The question is which share of F replaced by Cl gives CaF2 (Pnma) a refractive index at 589 nm with excitons of 1.809, with a tolerance of 0.010. HSE06+BSE calculations in VASP settle it. The structures used here had earlier been relaxed with r2SCAN. The choice is limited to 0, 12.5, 62.5, 75 and 100 %, since calculations are possible at these settings and at no others.

Starting at 0 %, the result is 1.567. The first run used the setting at one end of the range, and its result was too low. Only settings on one side remain, so the next run used 62.5 %, which gave 1.815. Since the result is within the tolerance, the search ends. By interpolation between runs, the exact value 1.809 corresponds to about 61.0 %.